Our task is to find, among 11 crystals that contain hydrogen, a crystal whose minimum direct gap is 5.36 eV, within 0.08 eV. We use HSE06@PBE in GPAW and calculate one candidate after another. Keep in mind that the structures were first relaxed with PBE+D3(BJ), and only then were the values calculated with another method. Before we start, the table shows the known mean atomic mass of every candidate.

```
candidate   structure  mean atomic mass (u)
SrHCl          P4/nmm                  41.4
CaCdH4O4         P2/m                  22.1
AlHO2            Pmmn                  15.0
SrHI           P4/nmm                  71.8
NaHO           P4/nmm                  13.3
CaHBr          P4/nmm                  40.3
NaH4C3N3O4        P-1                  11.3
Mg4H2O5         P-3m1                  16.3
LiGaH4O4         P2/m                  14.5
ZrP2H2O6        P-3m1                  22.8
SrHBr          P4/nmm                  56.2
```

We can use a trend seen in earlier results for crystals that contain hydrogen. Those with a higher mean atomic mass mostly have a smaller minimum direct gap, which tells us where to look.

The first candidate is ZrP2H2O6, which gives 6.34 eV. Since the result is too high, the next candidate should have a higher mean atomic mass. We take SrHCl (41.4 u) and get 5.11 eV. Following a straight line through the two latest results, we want a mean atomic mass near 37.6 u. CaHBr, with 40.3 u, is the closest one left. It gives 5.32 eV. We have found our crystal, so the search is finished.